Calculations with MACE-MPA-0 in MACE 0.3.16 are used to find the strain along a shortest lattice vector under uniaxial stress that brings the mean nearest-neighbour distance of In2BiSbTe6 (single layer) to 2.958 Å, within 0.002 Å. Calculations can be done at -2, -1, 0, +1 and +2 % and at no other setting.

The search begins at 0 %, with a result of 2.962 Å. It is known that stretching a crystal usually moves its atoms apart. With the current value too high, the search continues at −1 %, which yields 2.957 Å. With this value the target of 2.958 Å is met, and no further run is needed.